### Band gap of GaInO3 (R3c) as a function of biaxial strain in the (11-20) plane, and where it meets the target

At what biaxial strain in the (11-20) plane does the band gap of GaInO3 (R3c) come to 1.31 eV, within 0.02 eV? The runs below, done with PBE in ABINIT 10.8.3, answer this. I should say that runs are possible at -3, -1.5, 0, +1.5 and +3 % and at nothing in between.

The first setting tried was 0 %, and it gave 1.44 eV. That is too high, and from one run alone it isn't clear which way to go, so the second run was at -1.5 %. It gave 1.54 eV. A linear estimate from the last two runs gives about +1.9 %. The next run was therefore at +1.5 %, the nearest available setting, with a result of 1.31 eV. This result is close enough to 1.31 eV, so no further runs are needed. The search took three runs in total.

The runs described so far are listed below in the order they were made.

```
strain (%)  band gap (eV)
0                    1.44
-1.5                 1.54
1.5                  1.31
```